Among 10 crystals of space group Fddd, one with a band gap of 1.77 eV, within 0.10 eV, is sought. Candidates are calculated one at a time with r2SCAN in the unnamed plane-wave code.

The table lists the mean nearest-neighbour distance of each candidate, as obtained in earlier calculations.

```
candidate,mean nearest-neighbour distance (Å)
TaSi2,2.532
ThOs2B2,2.251
Ag2SO4,1.737
NaH2N,1.371
K2Ag2GeSe4,2.627
HfSi2,2.628
LiAuS,2.393
NbSi2,2.544
NbSn2,2.893
SrN6,1.386
```

In earlier results for crystals of space group Fddd, the band gap is mostly smaller where the mean nearest-neighbour distance is larger. Candidates are chosen accordingly.

NbSn2 comes first and gives 0.00 eV.

The result is too low, so ThOs2B2 follows, with a smaller mean nearest-neighbour distance of 2.251 Å. It yields 0.00 eV.

This is too low, so a crystal with a smaller mean nearest-neighbour distance comes next: Ag2SO4, with 1.737 Å. It gives 1.69 eV.

This crystal meets the target 1.77 eV within the tolerance and ends the search after three runs.